# Searching crystals of three elements for a target effective hole mass

The question here is which of 14 crystals of three elements has an effective hole mass of 1.42 mₑ, within 0.05 mₑ, with the effective hole mass calculated for one candidate at a time at the r2SCAN level in the unnamed plane-wave code.

The table below lists the minimum direct gap of each candidate, taken from earlier calculations.

| candidate | structure | minimum direct gap (eV) |
|---|---|---|
| CaHfN2 | I4_1/amd | 0.498 |
| In2ICl | P4/mmm | 1.038 |
| Si3As3N | P6_3/m | 1.517 |
| ScAl5N6 | P3m1 | 3.434 |
| TiSi2O6 | C222 | 4.758 |
| AlIn2N3 | C2/m | 1.738 |
| Zn4TeSe3 | P3m1 | 1.040 |
| Pb4Se3S | P-6m2 | 1.461 |
| LuGaO3 | R-3c | 4.657 |
| Al5InP6 | P3m1 | 2.159 |
| MgHgTe2 | I-42d | 1.236 |
| AlB3P4 | P-43m | 1.220 |
| TiSnO3 | cubic perovskite | 1.308 |
| SrMgC4 | Cmmm | 3.051 |

Among crystals of three elements, earlier results indicate that a larger minimum direct gap mostly goes together with a larger effective hole mass, which served as a guide in selecting the next candidate. The first candidate is TiSi2O6, whose effective hole mass comes out as 2.10 mₑ. As the result exceeds the target, the search turns to a crystal with a smaller minimum direct gap, namely SrMgC4 (3.051 eV), and obtains 1.36 mₑ. Drawing a straight line through the two most recent results places the target at a minimum direct gap of roughly 3.189 eV, which leads to ScAl5N6 (3.434 eV) and a result of 1.44 mₑ. This crystal is therefore the one that was sought, and the search ended there.